The aim is to find the strain along [001] under uniaxial stress at which the mean nearest-neighbour distance of TiNi2PtSi4 (Pm) reaches 2.3362 Å, within 0.0005 Å. This is determined by calculations with PBEsol in VASP 6.6.1. No settings other than -3, -2, -1 and 0 % are accessible to calculation.

The search begins at 0 %, where the result is 2.3463 Å. At this stage the result was too high. It is known that stretching a crystal usually moves its atoms apart. Accordingly, the search moved to -2 %, where the calculated value was 2.3392 Å. The straight line through the two most recent points crosses the target at about -2.8 %. A run at -3 %, the nearest available setting, gives 2.3361 Å. This satisfies the tolerance. In total the search comprised three runs.

The following table gives all runs in order of execution.

```
strain (%),mean nearest-neighbour distance (Å)
0,2.3463
-2,2.3392
-3,2.3361
```